**A search of gallium-doped crystals for a given maximum gap near the Fermi level**

Target: a maximum gap near the Fermi level of 0.841 eV, within 0.050 eV, among 9 gallium-doped crystals. Method: r2SCAN+D3(BJ) in VASP 6.6.1, one candidate per run.

The table below summarises the change in volume per atom for each candidate, taken from earlier calculations.

| candidate | crystal structure | defect | change in volume (%) |
|---|---|---|---|
| HgS | P3_221 | Ga-doped, cell of 24 atoms | −3.5 |
| ZrSnSe2S2 | P3m1 | Ga-doped, cell of 24 atoms | −2.0 |
| HfSeS | P3m1 | Ga-doped, cell of 24 atoms | −1.1 |
| Zr2Sn2SeS7 | P3m1 | Ga-doped, cell of 36 atoms | −2.8 |
| SiS2 | CdI2 type | Ga-doped, cell of 27 atoms | 1.0 |
| PtSnSe2S2 | P3m1 | Ga-doped, cell of 24 atoms | −5.0 |
| SnC | P3m1 | Ga-doped, cell of 30 atoms | −1.5 |
| InSe | P6_3/mmc | Ga-doped, cell of 32 atoms | −1.1 |
| GeSiC2 | P-6m2 | Ga-doped, cell of 36 atoms | 0.2 |

A guide for the search comes from earlier results for gallium-doped crystals. Within this group, a larger change in volume per atom mostly goes with a larger maximum gap near the Fermi level. We start with Ga-doped GeSiC2. Its maximum gap near the Fermi level comes out as 1.611 eV. Because the last result exceeds the target, Ga-doped Zr2Sn2SeS7 is taken next for its smaller change in volume per atom of −2.8 %. Its result is 0.812 eV. This value satisfies the tolerance, and the search among the crystals stops with this one.